The volume per atom of SiGe9 (R3m) should come to 22.477 Å³, within 0.030 Å³. I search over the strain along [11-20] under uniaxial stress, with Tersoff in LAMMPS. I have no settings other than -2, -1, 0, +1 and +2 % to work with.

First run, at 0 %: 22.347 Å³.

The value so far is too low. Since stretching a crystal usually gives it more volume, I moved to +1 %, which gave 22.485 Å³. This is close enough to 22.477 Å³. The search ends after two runs.